The question to be answered is at which share of K replaced by Na the transverse speed of sound of KH (rock salt) reaches 3.4 km/s, within 0.1 km/s. It is answered by calculations with PBEsol in Quantum ESPRESSO 7.5. The settings at which a calculation may be performed are restricted to 0, 25, 50, 75 and 100 %.

A first run is made at 25 %, and a value of 2.9 km/s is obtained. A value below the target is obtained, and a second point is needed to see the trend. At 0 %, the result is 2.7 km/s. As the last step led away from the target, the next run is placed on the other side, at 50 %, giving 3.1 km/s.

The last step went in the right direction but not far enough, so the setting is moved further, to 100 %. This gives 3.8 km/s. The linear estimate from the last two runs is about 71 %. Since 75 % is the nearest available setting, it is chosen, and it gives 3.4 km/s. The target of 3.4 km/s is thus met within the tolerance, and the search is complete after five runs.